Exercise: at which share of P replaced by Sb does the lattice parameter c of AlIn3P4 (Pmm2) reach 6.547 Å, within 0.030 Å? We answer this with calculations using PBE in VASP. The runs can be done at 0, 25, 50, 75 and 100 %. No other settings are possible.

Start with 0 %. The calculation returns 5.838 Å.

The first run used a setting at one end of the range, and its value is too low. Only settings on one side remain. The next run uses 25 %. It gives 6.031 Å.

A linear estimate from the last two runs gives about 92 %. The nearest available setting is 100 %. There we get 6.531 Å.

This meets the target of 6.547 Å within the tolerance. The search took three runs.